# Finding the thickness of a film with (110) faces that gives ZnS (zinc blende) the wanted minimum direct gap

I want to know at which thickness of a film with (110) faces the minimum direct gap of ZnS (zinc blende) comes to 2.34 eV, within 0.02 eV. To find out, I run PBE calculations in VASP. I can only run the calculation at the following settings: 3.9, 5.8, 7.7 and 9.6 Å.

I begin at 3.9 Å, which gives 2.82 eV. My first run used a setting at the end of the range, and its value came out too high. Only settings on one side remain, so I try 7.7 Å next, which gives 2.42 eV. The direction was right and the step too small. At 9.6 Å, further on, the value is 2.34 eV. That is close enough to the target of 2.34 eV, and I stop after three runs.

To close, I list the runs described above in the table below, kept in the order in which I ran them.

```
thickness (Å),minimum direct gap (eV)
3.9,2.82
7.7,2.42
9.6,2.34
```